# Finding the share of Rh replaced by Ru that gives Rh (fcc) the wanted lattice parameter a

The target is a lattice parameter a of 3.811 Å for Rh (fcc), within 0.001 Å. I varied the share of Rh replaced by Ru and calculated each setting with r2SCAN in GPAW 26.7.0. I can only run it at 0, 25, 50 and 75 %.

The first run, at 50 %, gives 3.802 Å.

That is too low. One run doesn't show which way to go, so I made a second one at 75 %. It gives 3.795 Å.

From the last two runs, a linear estimate gives about 18 %. The closest available choice is 25 %. The result there is 3.811 Å.

That is within the tolerance, so the search stops here.